At which shear strain between [1-100] and [11-20] does the band gap of SnC (P6_3mc) reach 0.66 eV, within 0.01 eV? We answer this with calculations using PBEsol in GPAW. We can only run the calculations at the following settings: 0, +1.5, +3 and +4.5 %. Values in between are not available.

The first run, at 0 %, gives 0.82 eV. Here is what we know so far: the first run used the end of the range, and its value is too high. The remaining settings all lie on one side of it. Trying +3 % next, we get 0.71 eV. Following a straight line through the last two runs, the target should be at about +4.4 %. So we try +4.5 %, the nearest available setting, and get 0.66 eV. Good, that lies within the tolerance of the target value. The search ends here.